The task is to find the biaxial strain in the (001) plane that gives SiGe2Sn3N8 (Pm) a minimum direct gap of 1.00 eV, to within 0.01 eV. The runs use WC in SIESTA. Each crystal structure had been relaxed with r2SCAN beforehand. Calculations are available only at the following settings: -2, -1, 0, +1 and +2 %.

At 0 %, the result is 1.06 eV.
The value is above the target, but the direction is not yet known, so we try −1 %. This gives 1.10 eV.
Reversing direction, the run at +2 % gives 0.92 eV.
Drawing a straight line through the last two results puts the target near +0.7 %. At the nearest setting, +1 %, the result is 1.00 eV.
The result is close enough to the target of 1.00 eV, and the search stops here.